The goal is a minimum direct gap of 2.129 eV for Sc2InN3 (P-3m1), within 0.008 eV. The setting varied is the biaxial strain in the (0001) plane. Calculations use PBE in GPAW. The available settings are limited to -0.8, 0, +0.8 and +1.6 %.

Run one uses +1.6 %. It yields 2.224 eV.
With +0.8 %, the second run gives 2.180 eV. It is chosen because the first run, made at the end of the range, gave a value that is too high. Only one side of the range was left to search.
A linear estimate from the last two runs puts the target near −0.13 %. The closest setting that can be used is 0 %. It gives 2.125 eV.
The result matches the target of 2.129 eV within the tolerance. No further runs are needed.